Here the biaxial strain in the (001) plane is varied until the calculated volume per atom of W2MoN3 (Amm2) lies within 0.020 Å³ of 10.092 Å³. All runs use MACE-MPA-0 in MACE. Runs are possible only at the following settings: -1, 0, +1 and +2 %.

The search begins at 0 %, where the calculation gives 9.846 Å³.

It is known that stretching a crystal usually gives it more volume. With the value so far too low, the workflow continues on the side this indicates and calculates +2 %, which yields 10.088 Å³.

This meets the target within the allowed tolerance, and the search ends with two runs in total.